**Strain along [100] under uniaxial stress as a control on the uniaxial stress of Si2GeSnO8 (P1)**

I now ask what strain along [100] under uniaxial stress brings the uniaxial stress of Si2GeSnO8 (P1) to -0.8 GPa, allowing a tolerance of 0.1 GPa. To find out, I carried out a series of r2SCAN calculations in the unnamed plane-wave code. The available data are limited to the settings -2, -1, +1 and +2 %.

The first run, at -1 %, gives -0.4 GPa. The value so far is too high. Since more stretching needs more tensile stress, I move to -2 %, which gives -0.8 GPa. That is close enough to -0.8 GPa, and the search is complete.